The volume per atom of In2BiF (P4/nmm) as a function of biaxial strain in the (001) plane

For In2BiF (P4/nmm), we seek the biaxial strain in the (001) plane at which the volume per atom comes to 24.96 Å³ within 0.07 Å³, using PBE+D3(BJ) calculations in GPAW. Calculations are available only at -2.4, -1.6, -0.8 and 0 %, so the answer must be chosen from these settings.

A first calculation at -2.4 % yields 24.42 Å³.
Because stretching a crystal usually gives it more volume, a value that is too low calls for a move to -1.6 %. That setting gives 24.77 Å³.
A linear estimate places the target at about -1.17 %. At -0.8 %, the nearest available setting, the result is 25.11 Å³.
The search ends without a match. Neighbouring settings -1.6 % and -0.8 % give results on either side of 24.96 Å³, neither within the tolerance. Of the two, -0.8 % comes closest with 25.11 Å³. Interpolating linearly between them gives about -1.15 % for the target.

All runs discussed so far are collected in the following table in chronological order.

\begin{tabular}{lr}
\hline
strain (\%) & volume per atom (Å³) \\
\hline
-2.4 & 24.42 \\
-1.6 & 24.77 \\
-0.8 & 25.11 \\
\hline
\end{tabular}